The task is to find, among 10 crystals of space group Amm2, a crystal whose minimum direct gap is 2.8 eV within 0.1 eV. Each candidate is computed in turn with PBE in CP2K 2026.2.

The volume per atom of each candidate is known from earlier calculations and is listed in the table below.

```
candidate,volume per atom (Å³)
Al4As3P,22.956
Ga4Tl4TeSe6S,28.179
AlInB2P4,17.085
Li5PS4Cl2,19.043
CaTi2PbSO5,15.231
GaIn3AsP3,25.988
Sr2ZrPbO6,15.496
BaTi2PbO6,13.410
Al4AsP3,21.559
LiTaO3,12.308
```

Here we rely on earlier results for crystals of space group Amm2, in which a larger volume per atom mostly goes together with a smaller minimum direct gap.

The first candidate is Al4As3P, whose minimum direct gap comes out as 1.6 eV. Too low, then. Next is AlInB2P4, whose volume per atom of 17.085 Å³ is smaller, and it yields 0.4 eV. The value for AlInB2P4 went the wrong way, which shows that volume per atom alone does not decide the outcome. We go on. To bring the value up, the next candidate has a smaller volume per atom: BaTi2PbO6 (13.410 Å³). It returns 2.8 eV. With this crystal the search ends after three runs.